Which of these 14 point defects in crystals that contain arsenic has a change in volume per atom of -1.25 %, give or take 0.10 %? One candidate at a time, PET-OMat-S calculations in UPET answer that. From earlier calculations, the distance to the site's neighbours of each candidate is already known:

```
candidate    crystal structure                      defect  mean distance to neighbours (Å)
Al4SbAs3                 P-43m  Sn-doped, cell of 32 atoms                           2.6023
In4SbAsP2                P-42m  Te-doped, cell of 32 atoms                           2.8936
Na4ZnFe3As4               Pmm2                      25% Pb                           2.7615
CuAsS                     Pnma                     12.5% P                           2.3203
LaNi2As2                P4/nmm                      25% Si                           2.4076
TaSiAs                  P4/nmm  Hf-doped, cell of 24 atoms                           2.7409
Al8SbAs7                    C2  Sn-doped, cell of 32 atoms                           2.6924
In3BAs4                     Pm                    8.33% Fe                           2.4757
AlGa3Sb3As                P3m1                    8.33% Se                           2.6551
Al4SbAs2N                 Pmm2  Si-doped, cell of 32 atoms                           2.3846
Al3InAs3P                  R3m   S-doped, cell of 48 atoms                           2.5010
LiMnAs                  P4/nmm  Cu-doped, cell of 24 atoms                           2.7206
LaPd2As2                I4/mmm  Au-doped, cell of 25 atoms                           2.6432
Al4GaSbAs4                 R3m  Ge-doped, cell of 30 atoms                           2.4530
```

Among point defects in crystals that contain arsenic, a larger distance to the site's neighbours mostly goes with a larger change in volume per atom, at least in earlier results. That is a useful guide here.

1. A first run on S-doped Al3InAs3P yields -0.35 %.
2. Since the result is above the target, I picked LaNi2As2 with 25% Si, with a smaller distance to the site's neighbours of 2.4076 Å, and got -1.21 %.

This crystal matches -1.25 % within tolerance, which ends the search.